This section determines, by PBE calculations in VASP, the biaxial strain in the (001) plane for which the band gap of Ga3Fe (P4_2/mnm) is 0.441 eV, within 0.001 eV. No settings other than -1.5, 0, +1.5 and +3 % are accessible to calculation.

The first run, at +3 %, gives 0.330 eV. The value from the first run was too low, and that run already used an extreme setting. So the search can only go one way. 0 % comes next and gives 0.439 eV. The previous step fell short of the target in the correct direction. A run further on, at -1.5 %, yields 0.441 eV. The result 0.441 eV at -1.5 % meets the target, and the search ends after three runs.